Among 11 crystals that contain aluminium, one is sought with a formation energy of -0.62 eV/atom, within 0.10 eV/atom. Since each formation energy must be calculated with LDA in Quantum ESPRESSO 7.5, the candidates are taken one by one.

The candidates and their known mean atomic mass are as follows.

| candidate | structure | mean atomic mass (u) |
|---|---|---|
| AlCo2Mo | P4/mmm | 60.2 |
| Al2Co | Cmmm | 37.6 |
| Al2In2As3P | Cm | 67.4 |
| CsZn2Al2 | I4/mmm | 63.5 |
| Al3Ga2As5 | R3m | 59.5 |
| Al3Ga2Sb5 | R3m | 82.9 |
| AlSb | wurtzite | 74.4 |
| La2AlGaO6 | R-3 | 47.1 |
| LaAlO3 | I4/mcm | 42.8 |
| Ta3AlRu2 | P4/mmm | 128.7 |
| AlBSb2 | R3m | 70.3 |

Since earlier results for crystals that contain aluminium show that a higher mean atomic mass mostly comes with a higher formation energy, the candidates are chosen with this in mind.

For CsZn2Al2, taken first, the result is 0.20 eV/atom.

Since the value lies above the target, La2AlGaO6 follows, with its lower mean atomic mass of 47.1 u. It yields -3.39 eV/atom.

From the last two results, a linear estimate places the target near a mean atomic mass of 59.8 u. Al3Ga2As5, with 59.5 u, is the nearest candidate left and gives -0.41 eV/atom.

In total, three runs were carried out. Their results, like the rule used to choose candidates, indicate that the wanted crystal should have a mean atomic mass between 47.1 u and 59.5 u. Since no untried candidate lies within these bounds, the search stops at this point. The nearest value obtained was -0.41 eV/atom, for Al3Ga2As5.